Calculations with PBEsol in Quantum ESPRESSO serve to locate the biaxial strain in the (010) plane at which Sc2ZrAs2S2 (Pmmm) reaches a density of 4.782 g/cm³, within 0.020 g/cm³. The available settings were limited to -3, -1.5, 0, +1.5 and +3 %.

The first run, at 0 %, gives 4.545 g/cm³.
The value so far is too low. Since stretching a crystal usually lowers its density, the next setting is -1.5 %, which gives 4.667 g/cm³.
A straight line through the last two runs reaches the target at about -2.9 %. The nearest available setting is -3 %, which gives 4.793 g/cm³.
This is within the tolerance, and the search ends after three runs.